Searching crystals of space group C2 for a target minimum direct gap

We search 12 crystals of space group C2 for one with a minimum direct gap of 1.91 eV to within 0.20 eV, running mBJ calculations in VASP 6.6.1 one candidate at a time. We took structures that had already been relaxed with PBEsol. For every candidate, the mean atomic mass is already known and listed here.

| candidate | mean atomic mass (u) |
|---|---|
| Si3SnO8 | 27.6 |
| Nb2ZnCdS7 | 53.5 |
| Mg6TeSe3S2 | 47.9 |
| ScInSi2O7 | 29.8 |
| ZrSiGe2O8 | 32.7 |
| Si3Ge2SnN8 | 32.9 |
| Si2CO6 | 18.2 |
| ScAlSi2O7 | 21.8 |
| ScGaSi2O7 | 25.7 |
| Cd6TeSe3S2 | 91.9 |
| Hf2GeO6 | 58.4 |
| Al3Ga4As7 | 63.2 |

Earlier results give us a hint for crystals of space group C2. Those whose mean atomic mass is higher mostly have a minimum direct gap that is smaller, so we pick candidates with that in mind.

We start with ZrSiGe2O8, whose minimum direct gap comes out as 6.65 eV. Since the result is above the target, we pick a crystal with a higher mean atomic mass, namely Al3Ga4As7 (63.2 u). It gives 2.04 eV. With this result within the tolerance, we have found our crystal after two runs in total.